For LiLa2FeO6 (R-3), we search for the biaxial strain in the (0001) plane that gives a mean nearest-neighbour distance of 1.9735 Å, with a tolerance of 0.0010 Å. The calculations use r2SCAN in VASP. Calculations are limited to this set: -2.4, -1.2, 0, +1.2 and +2.4 %.

Our starting point is 0 %, with a result of 1.9856 Å.

It helps to remember that stretching a crystal usually moves its atoms apart. Our value is too high, so -2.4 % is the next setting on the right side, and it gives 1.9741 Å.

The result lies within the tolerance, which completes the search.